For H2C7S6 (P-1), we look for the pressure that gives a band gap of 0.67 eV within 0.02 eV, using rVV10 calculations in VASP 6.6.1. The setup permits runs at 0, 2, 4 and 6 GPa. No intermediate or further settings enter the calculation.

The first run, at 0 GPa, gives 0.97 eV. An extreme setting opens the search, and its result exceeds the target. The remaining candidates therefore all lie on one side. The protocol now runs 2 GPa and records 0.78 eV. From a linear estimate through the last two points, the target lies at about 3.2 GPa. At the nearest setting, 4 GPa, we find 0.67 eV. This lies within the tolerance, and the search ends after three runs.